# Search among crystals that contain tin for a wanted shear modulus

The task was to find which of 14 crystals that contain tin had a shear modulus of 85 GPa, within 3 GPa. The shear modulus was calculated with SevenNet-0 in SevenNet 0.13.0 for one candidate at a time. The table below gives the formation energy for each candidate, taken from calculations made earlier.

| candidate | structure | formation energy (eV/atom) |
|---|---|---|
| La4SnPb3O4 | I4mm | -2.1823 |
| BaScNbSnO6 | R3m | -2.6875 |
| ZrSiGeSnO8 | Pm | -2.2323 |
| ZrHfSnS6 | P3m1 | -1.0008 |
| Si5Sn7 | Cm | 0.1492 |
| Mn5CoSn6 | Immm | -0.0301 |
| Ge3SnSe4 | Cmmm | -0.2528 |
| BaCaSn2O6 | Fm-3m | -2.1598 |
| ZrHf2SnO8 | Pmmm | -3.0439 |
| CuAg11Sn4 | Pm | -0.0179 |
| MgZnSn2O6 | R3 | -1.8397 |
| SnPbSO2 | P4/mmm | -0.8600 |
| Si3Ge8Sn3 | Cm | 0.0474 |
| Si2Sn3 | Cm | 0.1407 |

Earlier results for crystals that contain tin showed that those with a higher formation energy mostly had a lower shear modulus, and this guided the choice of candidates. Si3Ge8Sn3 was taken first, and its shear modulus came out at 14 GPa. That was too low, so a crystal with a lower formation energy came next: BaScNbSnO6, whose formation energy was -2.6875 eV/atom. It gave 39 GPa. With the result too low, we chose ZrHf2SnO8, whose formation energy of -3.0439 eV/atom was lower. Its calculation gave 86 GPa. This crystal met the requirement, and no further candidates were checked.